Screening crystals that contain arsenic for a set effective electron mass

This search runs through 11 crystals that contain arsenic, one PBE calculation in VASP at a time, until an effective electron mass of 1.0 mₑ, within 0.1 mₑ, turns up.

Earlier calculations already give the band gap of each candidate, listed below.

| candidate | structure | band gap (eV) |
|---|---|---|
| Ga3AsP2 | P3m1 | 0.94 |
| AlAsO4 | P3_121 | 3.87 |
| Tl9Sb2AsS9 | P3m1 | 1.52 |
| Al3Ga5As8 | Cm | 0.71 |
| Al3In2As3P2 | Cm | 1.09 |
| K2TaAsO6 | Fm-3m | 1.65 |
| Al2In4As3P3 | Cm | 0.40 |
| Mg3AsP | Cmme | 0.53 |
| NaLiAs2F12 | R-3m | 4.83 |
| Al2GaAs3 | P3m1 | 0.94 |
| CsTlAs2F12 | P-1 | 4.77 |

Among crystals that contain arsenic, a larger band gap mostly goes with a larger effective electron mass, according to earlier results. The search uses this to pick its next candidate.

The first candidate is AlAsO4, and its effective electron mass comes out at 0.5 mₑ. Since the value lies below the target, we choose NaLiAs2F12 for its larger band gap, 4.83 eV. Its result is 1.0 mₑ. This is the crystal the search is after, found after two runs.